### Dependence of the mean nearest-neighbour distance of CrCo2CuO4 (C2/m) on biaxial strain in the (001) plane

Using PBEsol in VASP 6.6.1, we search for the biaxial strain in the (001) plane at which CrCo2CuO4 (C2/m) has a mean nearest-neighbour distance of 1.8817 Å, to within 0.0010 Å. Calculations are available only at 0, +0.8, +1.6 and +2.4 %.

The first run, at +1.6 %, gives 1.8991 Å.
The value so far is too high. Since stretching a crystal usually moves its atoms apart, the next run used +0.8 %, which gave 1.8899 Å.
A straight line through the last two runs reaches the target at about +0.09 %. The nearest available setting, 0 %, gives 1.8817 Å.
The result meets the target of 1.8817 Å within the tolerance, ending the search after three runs.